This section determines, by PBE calculations in VASP, the biaxial strain in the (001) plane that brings the density of NiPt3Si3Ge (Pm) to 11.22 g/cm³ with a tolerance of 0.02 g/cm³. Calculations can be run only at the following settings: -1.6, -0.8, 0, +0.8 and +1.6 %.

The first run, at 0 %, gives 11.06 g/cm³. It is known that stretching a crystal usually lowers its density. With the present value too low, the search therefore moves to -1.6 %, which returns 11.22 g/cm³. With this the target of 11.22 g/cm³ is met to within tolerance, and no further runs are needed.